In this exercise we ask at which biaxial strain in the (0001) plane the mean nearest-neighbour distance of Zr2TiN3 (P-3m1) reaches 2.225 Å, within 0.001 Å. We answer it with MACE-MPA-0 calculations in MACE 0.3.16. For this exercise, a calculation can be done at -1.5, -1, -0.5 and 0 %, but not in between or beyond these values.

Our first try is at 0 %, and it comes out at 2.230 Å. The current value is too high, and stretching a crystal usually moves its atoms apart. Both together point to -0.5 % as the next setting. Running it gives 2.226 Å. This is within the tolerance, so the search ends here.